# Picking one of the crystals of space group Pmn2_1 that contain nitrogen by its band gap

We have 10 crystals of space group Pmn2_1 that contain nitrogen to choose from. We want one with a band gap of 4.9 eV, give or take 0.1 eV. Each candidate is calculated in turn with r2SCAN in VASP.

From earlier calculations, each candidate has a known volume per atom. The table collects them.

| candidate | volume per atom (Å³) |
|---|---|
| NbBrN | 22.73 |
| GaInN2 | 13.40 |
| Ga2AsN | 16.32 |
| B2PN | 8.65 |
| InAlN2 | 12.75 |
| AlBN2 | 8.02 |
| ScAlN2 | 11.92 |
| Zn3MoN4 | 12.14 |
| GaBSbN | 14.84 |
| GaBAsN | 12.66 |

Among crystals of space group Pmn2_1 that contain nitrogen, a larger volume per atom mostly goes with a smaller band gap, according to earlier results. That helps us pick the next candidate.

First up is InAlN2, with a band gap of 1.5 eV.

We are below the target. So we look for a smaller volume per atom. AlBN2, at 8.02 Å³, gives 4.9 eV.

It meets the target within the tolerance. We have found our crystal.